The question was at which biaxial strain in the (0001) plane the strain normal to the plane of Ge7Sn (P3m1) would reach -1.1 %, within 0.2 %, and we answered it with GFN1-xTB calculations in tblite 0.8.0. Only the settings -3, -1.5, +1.5 and +3 % are admissible for the calculations.

The first run, at -1.5 %, gave 1.1 %. Since a crystal that is stretched in a plane usually gets thinner across it, and our value was too high, we went to +1.5 % next. It came out at -1.2 %. That was within the tolerance, so we stopped there.